We determine the biaxial strain in the (0001) plane at which the density of LaLuSc2O6 (P-3m1) reaches 5.895 g/cm³ to within 0.004 g/cm³, using r2SCAN calculations in VASP. Runs are available exclusively at -0.5, 0, +0.5 and +1 %, and no intermediate settings were examined.

A first run is performed at 0 % and gives 5.869 g/cm³. The present value is too low. Because stretching a crystal usually lowers its density, the appropriate next setting is -0.5 %, and this yields 5.897 g/cm³. The result agrees with 5.895 g/cm³ to within the tolerance, so the search ends here, after two runs in total. Interpolation indicates that exactly 5.895 g/cm³ corresponds to roughly -0.464 %.